Among 11 crystals of space group F-43m, I searched for the one whose entropy at 298 K is 25.2 J/(K·mol of atoms), with a tolerance of 0.5 J/(K·mol of atoms). I calculated the entropy at 298 K for each candidate in turn using PET-OMAD-S in UPET. From earlier calculations, I already knew the volume per atom of each candidate. These values are listed here:

```
candidate  volume per atom (Å³)
LiMgPdSn                  16.58
TaRuW2                    15.59
TiAlIrRu                  13.74
Li2AuSn                   16.63
Li2GaRh                   12.90
Be5Pt                      8.75
Li2GaAu                   14.44
Li2CuGe                   12.69
Li2InRh                   15.08
Li2AlRh                   13.05
MgCuPdSn                  16.02
```

My choice was guided by a trend in earlier results for crystals of space group F-43m: those with a larger volume per atom mostly also have a higher entropy at 298 K.

I started with LiMgPdSn, which gave 32.3 J/(K·mol of atoms).

Since the result was above the target, I moved to a smaller volume per atom and tried Li2GaAu (14.44 Å³), which gave 30.8 J/(K·mol of atoms).

Because the result was too high, I looked for a smaller volume per atom and chose Li2CuGe at 12.69 Å³. I got 26.3 J/(K·mol of atoms).

The value was too high. I therefore picked Be5Pt, with a smaller volume per atom of 8.75 Å³, and got 14.4 J/(K·mol of atoms).

In the end, the search gave no crystal in the range I needed. My results and the search rule placed the wanted volume per atom between 8.75 Å³ and 12.69 Å³, and none of the candidates still open to me has a value there. The nearest result I obtained belongs to Li2CuGe, with 26.3 J/(K·mol of atoms).